**Picking one of the crystals of space group Pm-3m by its density of states near the Fermi level**

The task: among 10 crystals of space group Pm-3m, find one whose density of states near the Fermi level is 0.9 states/eV per atom, within 0.1 states/eV per atom. We run r2SCAN in the unnamed code for one crystal at a time. From earlier calculations, each candidate has a known mean nearest-neighbour distance. The table collects them.

```
candidate  mean nearest-neighbour distance (Å)
Ca3SiN                                    2.59
Pr3GaC                                    2.73
Ba3MgO                                    3.03
La3GaO                                    2.71
Ca3SnN                                    2.65
Sc3HfN4                                   2.25
YB6                                       1.82
Ca3GeN                                    2.59
LaC6                                      1.55
LuRu3C                                    2.22
```

We can lean on earlier results for crystals of space group Pm-3m. In those, crystals with a larger mean nearest-neighbour distance mostly had a higher density of states near the Fermi level. The choice follows this trend.

1. Our first calculation is for LaC6. It gives 0.3 states/eV per atom.
2. We are below the target. So we look for a larger mean nearest-neighbour distance. YB6, at 1.82 Å, gives 0.1 states/eV per atom.
3. The result for YB6 moved away from the target. That goes against the rule of thumb. So the mean nearest-neighbour distance is not all that counts. The search goes on. We are below the target. So we look for a larger mean nearest-neighbour distance. Sc3HfN4, at 2.25 Å, gives 0.1 states/eV per atom.
4. Too low. The next candidate should have a larger mean nearest-neighbour distance. We choose La3GaO, whose mean nearest-neighbour distance is 2.71 Å, and get 0.6 states/eV per atom.
5. The linear estimate from the last two results is a mean nearest-neighbour distance of about 2.99 Å. Ba3MgO, at 3.03 Å, is the nearest one left. Its result is 0.9 states/eV per atom.

It meets the target within the tolerance. We have found our crystal.